At which biaxial strain in the (111) plane does the mean nearest-neighbour distance of ScGa3 (Cu3Au type) reach 2.8339 Å, within 0.0040 Å? We answer this with PBEsol calculations in VASP. The available settings are -2.25, -1.5, -0.75 and 0 %, and no others can be used for a run.

We begin with -2.25 %, which gives 2.8003 Å. The value so far is too low. Since stretching a crystal usually moves its atoms apart, the next run uses -0.75 %, which gives 2.8433 Å.

The target lies between the results at -2.25 % and -0.75 %, so we try -1.5 %, which lies between them. It gives 2.8218 Å. Neither -1.5 % nor -0.75 % comes within the tolerance, although the target of 2.8339 Å lies between their results. The closest is -0.75 %, with 2.8433 Å. A straight line between the two results reaches 2.8339 Å at about -1.08 %.